This section determines the pressure for which the mean nearest-neighbour distance of HfTaNbN3 (Imm2) is 2.175 Å within 0.001 Å. All runs use PBEsol in VASP. Runs are available at 0, 4, 8 and 16 GPa and at no intermediate or further settings.

The first calculation is done at 0 GPa and gives 2.181 Å.

It is known that pressure usually brings the atoms closer together. With the current value too high, this points to 4 GPa as the next setting. The run gave 2.175 Å.

Since this is close enough to 2.175 Å, the search is complete.